**Finding a crystal with a chosen maximum zone-centre phonon frequency without LO shift among crystals that contain iodine**

I want to find, among 10 crystals that contain iodine, one with a maximum zone-centre phonon frequency without LO shift of 186.37 cm⁻¹, within 20.00 cm⁻¹. I compute the candidates one after another with PET-MAD-S 1.6 in UPET 0.3.1. Known values of the mean nearest-neighbour distance, from earlier calculations, for each candidate:

```
candidate   structure  mean nearest-neighbour distance (Å)
Ge4As2IBr          Cm                                2.732
NaCuI2         P4/mmm                                3.012
RbPbI3           Cmcm                                3.324
ScSb2S4I       P4/mmm                                2.692
LiScI2N2       P2_1/c                                2.160
RbAgI2          P-3m1                                3.236
CsSnI2Br         Pmmm                                3.258
Li4PbSe2I2     P4/mmm                                2.685
GeSb2P2I2         R3m                                2.806
Li4IN            R-3m                                2.160
```

Among crystals that contain iodine, a larger mean nearest-neighbour distance has mostly gone with a lower maximum zone-centre phonon frequency without LO shift in earlier results. I let this guide my choice. My first calculation is for CsSnI2Br. It gives 110.64 cm⁻¹. The value is below the target. I move to NaCuI2, whose mean nearest-neighbour distance is smaller (3.012 Å), and obtain 193.92 cm⁻¹. That matches the target of 186.37 cm⁻¹ within the tolerance, and I stop after two runs.